# Selecting from crystals of space group R-3m by elastic constant C12

Among 12 crystals of space group R-3m, which has an elastic constant C12 of 166 GPa, within 5 GPa? We calculate the elastic constant C12 for one candidate after another with MACE-MPA-0 in MACE 0.3.16. The volume per atom of each candidate is known from earlier calculations and is listed below.

```
candidate  volume per atom (Å³)
CdPb3Te4                   33.6
YAlN2                      11.5
Li2Pd3SN8                  10.5
Hf3Si3N8                   11.0
Zr6NbN7                    12.1
SrZnS2                     21.7
Mg4CdO5                    10.4
Ga2TeS                     22.5
TaCrC2                      9.7
ZnPtO2                     11.9
Al2RuB6                     8.4
Y4GaN5                     13.7
```

Earlier results for crystals of space group R-3m show that those with a larger volume per atom mostly have a lower elastic constant C12. This guides the choice of the next candidate.

The first run concerns Y4GaN5 and gives 114 GPa.

This is too low, so a crystal with a smaller volume per atom is tried next: Al2RuB6, whose volume per atom is 8.4 Å³. It gives 241 GPa.

From the last two results, a linear estimate gives a volume per atom of roughly 11.5 Å³. Among the candidates left, YAlN2 is nearest with 11.5 Å³. The result is 142 GPa.

The line through the two most recent results reaches the target near a volume per atom of 10.7 Å³. We take Li2Pd3SN8 (10.5 Å³) and obtain 81 GPa.

The rule of thumb fails for Li2Pd3SN8: its result is further from the target. The volume per atom does not account for everything, so the search goes on. Since the value is too low, a crystal with a smaller volume per atom is chosen next. This is TaCrC2, with 9.7 Å³, and it gives 163 GPa.

The result for TaCrC2, 163 GPa, satisfies the condition. The search ends after five runs.